Selecting by maximum zone-centre phonon frequency without LO shift among crystals that contain oxygen

My question here is which of 16 crystals that contain oxygen reaches a maximum zone-centre phonon frequency without LO shift of 626 cm⁻¹, with a tolerance of 20 cm⁻¹. I answered it by calculating candidates one after another with rigid-ion Morse in LAMMPS 22 Jul 2025. Earlier calculations provide the mean nearest-neighbour distance of every candidate, and I collect them here.

| candidate | mean nearest-neighbour distance (Å) |
|---|---|
| ZnO (R3m) | 1.962 |
| ZnSiO3 (Pnma) | 1.860 |
| ZrSi2SnO8 (I-4m2) | 1.681 |
| BaTiAl2O6 (P4/mmm) | 2.016 |
| BaGe2O5 (P-1) | 1.882 |
| SnO2 (fluorite) | 2.196 |
| SnSiO4 (P-6m2) | 1.685 |
| BaTiAl2O6 (I-42m) | 1.910 |
| CaSc2ZrO6 (R3) | 2.104 |
| Zr3GeO8 (R-3m) | 2.114 |
| SrCaZr2O6 (Cmmm) | 2.185 |
| CaZnFe4O8 (R3m) | 1.957 |
| TiSiSn2O8 (Cmm2) | 1.915 |
| ZrO2 (Pbcn) | 2.080 |
| TiO2 (P6_222) | 1.781 |
| Ca2ZnO3 (P-3m1) | 2.269 |

To choose among the candidates, I rely on a trend seen in earlier results for crystals that contain oxygen: where the mean nearest-neighbour distance is larger, the maximum zone-centre phonon frequency without LO shift is mostly lower.

I began with ZrO2, for which the maximum zone-centre phonon frequency without LO shift comes out as 900 cm⁻¹. As the value is too high, I went on to Ca2ZnO3, whose mean nearest-neighbour distance of 2.269 Å is larger. The calculation gives 634 cm⁻¹. That matches the target of 626 cm⁻¹, and the search among the crystals is complete.